The task was to find which of 10 crystals of space group P-31m had a mean nearest-neighbour distance of 2.65 Å, within 0.03 Å. The mean nearest-neighbour distance was calculated with r2SCAN in VASP for one candidate at a time. Before the search began, the mean atomic mass of each candidate was known. It is given below.

| candidate | mean atomic mass (u) |
|---|---|
| LaCrTeO6 | 46.06 |
| Li3AlGa2O6 | 23.60 |
| SrBi2S6 | 77.55 |
| GaSiO3 | 29.16 |
| MgZnTe2 | 86.22 |
| SrBi2O6 | 66.84 |
| Mo2Si | 73.33 |
| Li2SnF6 | 27.40 |
| CaTa2O6 | 55.33 |
| LiAlPb2O6 | 54.43 |

Among crystals of space group P-31m, a higher mean atomic mass had mostly come with a larger mean nearest-neighbour distance in earlier results, so this trend was followed when picking candidates. For the first candidate, CaTa2O6, the mean nearest-neighbour distance was 2.04 Å. Because the result was too low, the search turned to a higher mean atomic mass. MgZnTe2, with a mean atomic mass of 86.22 u, gave 2.92 Å. A linear estimate from the last two results placed the target at a mean atomic mass of about 76.74 u. The nearest candidate left was SrBi2S6 (77.55 u), which gave 2.67 Å. This identified the crystal that had been sought, so no more candidates were checked.